For Mg3CdTe4 (P-43m), the mean nearest-neighbour distance depends on the shear strain between [001] and [110]. Using PET-OMat-S in UPET, we search for the shear strain between [001] and [110] that gives 2.8241 Å, within 0.0004 Å. Consider only 0, +1.12, +2.25 and +3.38 %, since runs at any other setting are not possible here.

Start with 0 %. The result is 2.8266 Å. The first value is too high, and it was obtained at an end of the range. Only one direction is left. Setting +1.12 % gives 2.8240 Å. The value is accepted. In total, two runs were made.